### Selecting among crystals that contain indium by volume per atom

The aim is to find, among 12 crystals that contain indium, one whose volume per atom equals 26.681 Å³ within 0.700 Å³. Candidates are calculated one at a time with PBEsol, using VASP 6.6.1. The mean atomic mass, known beforehand for all candidates, is given in the table below.

\begin{tabular}{lrr}
\hline
candidate & structure & mean atomic mass (u) \\
\hline
In8Sb3As4P & R3m & 100.91 \\
Mn6GaInN2 & P4/mmm & 54.22 \\
Al3Ga6InSb2P12 & C2 & 51.22 \\
InBi & P4/nmm & 161.90 \\
InAgTeSe & I2\_12\_12\_1 & 107.32 \\
In4Ag & C2/m & 113.43 \\
Ga4InAs2P3 & R3m & 63.65 \\
Al2In2SbAs2P & Amm2 & 73.27 \\
InBi & rock salt & 161.90 \\
Y3Sc4InN8 & Pmmm & 42.09 \\
InSn & P4/mmm & 116.76 \\
Al2In2AsP3 & R3m & 56.43 \\
\hline
\end{tabular}

For crystals that contain indium, earlier results indicate that the volume per atom is mostly larger where the mean atomic mass is higher. This trend guides the search. Ga4InAs2P3 is calculated first and gives a volume per atom of 22.154 Å³. Since the result falls short of the target, the next candidate has a higher mean atomic mass. This is In8Sb3As4P (100.91 u), which gives 30.214 Å³. A straight line through the two most recent results meets the target at a mean atomic mass near 84.58 u. The nearest remaining candidate, Al2In2SbAs2P with 73.27 u, gives 26.238 Å³. This crystal is therefore the one sought, found after three runs.